Matching a wanted Young's modulus within crystals of space group Pm that contain oxygen

Among 8 crystals of space group Pm that contain oxygen, one with a Young's modulus of 364.19 GPa (tolerance 10.00 GPa) is sought. Each candidate is calculated separately, PBEsol in GPAW 26.7.0. The table lists the formation energy of each candidate, taken from earlier calculations.

```
candidate  formation energy (eV/atom)
BaSrTe2O6                       −2.00
ZnGeO2                          −1.20
K2Y2SO3                         −2.55
HfSi2GeO8                       −2.57
K2Y2S3O                         −2.12
Si2GeSnO8                       −2.15
MgZn2CdO4                       −1.63
CdGeH2O4                        −1.34
```

Among crystals of space group Pm that contain oxygen, a higher formation energy has mostly gone with a lower Young's modulus in earlier results. The search uses this to pick candidates.

1. Run 1, ZnGeO2: 43.45 GPa.
2. Below target. Next is HfSi2GeO8, with a lower formation energy of −2.57 eV/atom: 371.96 GPa.

That is within the tolerance around the target of 364.19 GPa, so this crystal is the answer. The search took two runs.